Calculations with r2SCAN in GPAW were used to determine at which biaxial strain in the (001) plane the mean nearest-neighbour distance of Ba2TiSnO6 (P4/mmm) comes to 2.1755 Å, within 0.0010 Å. Runs are available at -1, 0, +1 and +2 % and at no other settings, which means the setting in question can only be one of these.

The first run, at +2 %, gives 2.1898 Å.
It is known that stretching a crystal usually moves its atoms apart. With the current value too high, this pointed the search toward 0 %, and the run there gave 2.1753 Å.
This satisfies the tolerance, and the search is complete.
An interpolation between the runs places the exact value of 2.1755 Å at roughly +0.03 %.